For Cs2TeI6 (Fm-3m), we searched for the share of I replaced by Cl yielding a mean nearest-neighbour distance of 2.811 Å within 0.020 Å, with each run calculated at the r2SCAN level in VASP. Runs can be carried out only at 0, 33.3, 50, 83.3 and 100 %, with no intermediate settings.

A first calculation at 83.3 % gives a value of 2.875 Å. The result lies above the target. Because the direction of change is not yet known, a second run at 33.3 % was performed, which gives 3.068 Å. From a straight line through the last two points, the target should lie at roughly 100 %. The run at 100 %, the nearest setting available, yields 2.816 Å. This value is within the tolerance, so the search ends after three runs.

All runs described above are summarised below, listed in the sequence in which they were performed.

```
share replaced (%)  mean nearest-neighbour distance (Å)
83.3                                              2.875
33.3                                              3.068
100                                               2.816
```